**Selecting from films with (100) faces by ionisation energy**

The search covers 14 films with (100) faces, with an ionisation energy of 9.3 eV, within 0.1 eV, as the aim. One candidate at a time is calculated with r2SCAN in VASP.

Earlier calculations supply the mean nearest-neighbour distance of the candidates, which the table below collects.

<table>
<tr><th>candidate</th><th>crystal structure</th><th>film</th><th>mean nearest-neighbour distance (Å)</th></tr>
<tr><td>AlInP2(100)</td><td>P-4m2</td><td>10.0 Å</td><td>2.42</td></tr>
<tr><td>Mg4ZnO5(100)</td><td>C2/m</td><td>12.9 Å</td><td>1.99</td></tr>
<tr><td>Cd2Sn3O8(100)</td><td>C2/m</td><td>10.6 Å</td><td>2.07</td></tr>
<tr><td>NaMgSb(100)</td><td>P4/nmm</td><td>11.5 Å</td><td>2.92</td></tr>
<tr><td>NaSbO3(100)</td><td>Pnma</td><td>5.5 Å</td><td>2.00</td></tr>
<tr><td>Mg4HgTe5(100)</td><td>I-4</td><td>20.4 Å</td><td>2.77</td></tr>
<tr><td>In3SbAsP(100)</td><td>Imm2</td><td>4.4 Å</td><td>2.58</td></tr>
<tr><td>InCl(100)</td><td>Cmcm</td><td>8.6 Å</td><td>2.82</td></tr>
<tr><td>SiO2(100)</td><td>rutile</td><td>4.2 Å</td><td>1.69</td></tr>
<tr><td>Sr4MgZnN4(100)</td><td>Cmmm</td><td>10.8 Å</td><td>2.16</td></tr>
<tr><td>Al2O3(100)</td><td>C2/m</td><td>22.9 Å</td><td>1.78</td></tr>
<tr><td>SnPb2Se3(100)</td><td>I4/mmm</td><td>4.3 Å</td><td>2.82</td></tr>
<tr><td>Sn4PbTe4Se(100)</td><td>I4/mmm</td><td>8.8 Å</td><td>2.95</td></tr>
<tr><td>KMgBi(100)</td><td>P4/nmm</td><td>7.3 Å</td><td>3.13</td></tr>
</table>

The choice is guided by earlier results for films with (100) faces, in which the ionisation energy is mostly lower where the mean nearest-neighbour distance is larger. First, KMgBi(100) is calculated, giving 3.7 eV. This result is too low, so a crystal with a smaller mean nearest-neighbour distance is taken next: SiO2(100), with a mean nearest-neighbour distance of 1.69 Å. It gives 9.3 eV. This crystal matches the target, and the search ends here.